This memo reports a search among 10 crystals of four elements for one with a degree of spin polarisation near the Fermi level of 19 %, to within 3 %. Candidates are calculated one after another with PBEsol using VASP 6.6.1. For each candidate, the mean nearest-neighbour distance is already known from earlier calculations:

```
candidate	structure	mean nearest-neighbour distance (Å)
FeCo2Ni4Pd	P-4m2	2.46
FeSnBi2O6	R3	2.09
CaFePb2O4	Pmmm	2.12
Mn2Cu2PbAs	P4mm	2.59
HfRuPb2O6	I4/m	2.12
La2VMnS6	Fm-3m	2.47
Mn2CoNiGe2	P-6m2	2.39
NbCoNiRu	Pmmm	2.60
Ca2ScRuO6	C2/m	2.03
Sr2MnAlO6	P4/mmm	2.02
```

Earlier results for crystals of four elements show that those with a larger mean nearest-neighbour distance mostly have a lower degree of spin polarisation near the Fermi level. This guides the choice of candidates.

The first candidate is Sr2MnAlO6, and its degree of spin polarisation near the Fermi level comes out as 63 %. The value is above target. A larger mean nearest-neighbour distance should help, so Mn2CoNiGe2 (mean nearest-neighbour distance 2.39 Å) was run next and gives 17 %. Target of 19 % met. This crystal is the one the search was after.